# Searching among crystals that contain caesium for a wanted minimum direct gap

Among 11 crystals that contain caesium, I searched for the one whose minimum direct gap is 2.289 eV, with a tolerance of 0.100 eV. I calculated the minimum direct gap for each candidate in turn using LDA in GPAW. The crystal structures used here had already been relaxed with PBEsol. Since the mean atomic mass was already available for all candidates, I collected it in this table.

```
candidate                   mean atomic mass (u)
CsTlICl (P4mm)                            124.91
Cs4GeSnCl12 (R-3m)                         63.80
CsAlO2 (Fd-3m)                             47.97
CsKPb2I6 (P4/mmm)                         134.78
Cs2GeCl6 (Fm-3m)                           61.24
CsBe2BO3F2 (R32)                           27.53
CsPbBr3 (Amm2)                            115.96
CsPTeH2O3 (Cm)                             42.69
Cs2HgBr4 (P2_1)                           112.29
CsPbBr3 (cubic perovskite)                115.96
CsAgCl2 (Cmcm)                             77.92
```

Earlier results for crystals that contain caesium show that those with a higher mean atomic mass mostly have a smaller minimum direct gap. I used this to guide my choice.

The search started with CsPTeH2O3, whose minimum direct gap turned out to be 2.555 eV. This was too high, so I chose a crystal with a higher mean atomic mass next: CsAlO2, whose mean atomic mass is 47.97 u. It gave 4.359 eV. For CsAlO2, the value went in the wrong direction, which shows that the mean atomic mass alone does not decide the result. I kept on with the search. To bring the result down, I went to CsPbBr3 (Amm2), which has a higher mean atomic mass (115.96 u). Its result was 1.541 eV. Because the result was too low, I looked for a lower mean atomic mass and chose CsAgCl2 at 77.92 u. I got 2.489 eV. The value was too high. I therefore picked Cs2HgBr4, with a higher mean atomic mass of 112.29 u, and got 2.250 eV. This crystal matches the target of 2.289 eV within the tolerance, which ended my search.